Which share of S replaced by Te puts the mean nearest-neighbour distance of Cs2HgS2 (Pbam) at 2.8194 Å, within 0.0100 Å? Calculations with PET-MAD-S 1.6 in UPET settle it. Runs are only available at 0, 25, 50, 75 and 100 %.

First run at 50 %, result 2.9171 Å. Too high. With one point the direction is unclear, so a second run at 75 % gives 3.0181 Å. Drawing a straight line through the last two results gives about 26 %. At 25 %, the closest setting, the result is 2.8607 Å. Right direction, but not far enough, so next is 0 %: 2.8261 Å. That meets the target of 2.8194 Å within the tolerance, so no further runs are needed.